**Screening crystals of space group Pmm2 for volume per atom**

Which of 10 crystals of space group Pmm2 has a volume per atom of 12.18 Å³, to within 0.80 Å³? The volume per atom is obtained candidate by candidate from PBEsol calculations in the unnamed plane-wave code.

The table below lists the candidates together with their known mean atomic mass.

```
candidate     mean atomic mass (u)
VWSiC                           69
Mg2ZnCdO4                       36
Al3InSbAsP2                     57
ZrSn2Pb3O9                      73
NbV2WSi4                        61
Zn3CdTe4                       102
Ba10Al10InSn                    85
ZrHf3O8                         63
TiNbCN                          42
Ba2VAlO6                        45
```

Earlier calculations on crystals of space group Pmm2 indicate that mean atomic mass and volume per atom mostly rise together: a higher mean atomic mass usually accompanies a larger volume per atom. The candidates are chosen accordingly.

The initial calculation, for TiNbCN, yields 10.53 Å³. As the result falls short of the target, the next candidate has a higher mean atomic mass. This is Ba2VAlO6, at 45 u, which gives 12.05 Å³. This crystal thus meets the target of 12.18 Å³ within the tolerance and ends the search after two runs.